### Selecting from crystals of space group Cm by volume per atom

One candidate at a time, the volume per atom of 10 crystals of space group Cm is calculated with PBEsol in the unnamed plane-wave code until one lies within 0.70 Å³ of 10.29 Å³. For every candidate, the known mean atomic mass is given in the following table.

| candidate | mean atomic mass (u) |
|---|---|
| HgCdSe2 | 118 |
| W4MoSi7Ge3 | 83 |
| Al3GaIn2N6 | 39 |
| GaAlP2 | 40 |
| Hg4Sn2Te3Se3 | 138 |
| TiN | 31 |
| AlGa3In2Sb6 | 100 |
| ZrHfTi2MoN5 | 53 |
| La5YO9 | 62 |
| AlGaIn4P6 | 62 |

In earlier results for crystals of space group Cm, the volume per atom is mostly larger where the mean atomic mass is higher. This is used to choose the next candidate.

First in line is W4MoSi7Ge3, whose volume per atom is 13.80 Å³. Too high. Next comes La5YO9, whose mean atomic mass is lower, at 62 u, and its result is 15.53 Å³. With La5YO9, the result moves away from the target, so the mean atomic mass cannot be all that matters. The search proceeds. Since the result is above the target, the next candidate has a lower mean atomic mass. The choice is Al3GaIn2N6 (39 u), which gives 12.13 Å³. With the result too high, TiN is chosen for its lower mean atomic mass of 31 u. It yields 10.30 Å³. Here the search stops, since this crystal meets the target within the tolerance.